The search covers 16 crystals that contain silver. The goal is a linear thermal expansion coefficient at 300 K of 22.9 ×10⁻⁶/K, within 0.6 ×10⁻⁶/K. One by one, candidates get a PET-OMAD-S calculation in UPET 0.3.1. Past calculations have worked out the bulk modulus for each of these crystals. The table below collects them.

```
candidate      structure  bulk modulus (GPa)
Y3InAg2            P-3m1               66.19
Sc3Ag2Ir           P-3m1              112.70
Mg2AgAuSb2         P-4m2               65.72
MgAg           CsCl type               67.03
LiAg2Si          Heusler               88.26
AgSbTe2             R-3m               53.71
Mg4TlAg3           Im-3m               58.98
MgAgSb      half-Heusler               61.86
Ag3Pt         Cu3Au type              144.56
Sc4AgRh3           Im-3m              126.62
Y3Ag2Ir            P-3m1               91.51
YInAg2           Heusler               82.22
LiMg2Ag3           P-3m1               60.36
Al2CuAg              R3m              100.63
Sc4Ag3Rh           Im-3m               99.23
Ag2HgI4            P-42m               12.93
```

Earlier results give a useful hint, at least for crystals that contain silver. The bulk moduli and linear thermal expansion coefficients at 300 K mostly move in opposite directions. So a candidate with a higher bulk modulus likely has a smaller linear thermal expansion coefficient at 300 K.

The first candidate is LiMg2Ag3. Its linear thermal expansion coefficient at 300 K comes out at 25.1 ×10⁻⁶/K.

Too high. MgAg has a higher bulk modulus, namely 67.03 GPa, so it comes next. It gives 23.1 ×10⁻⁶/K.

The result is within the tolerance of the target value. This crystal is the answer.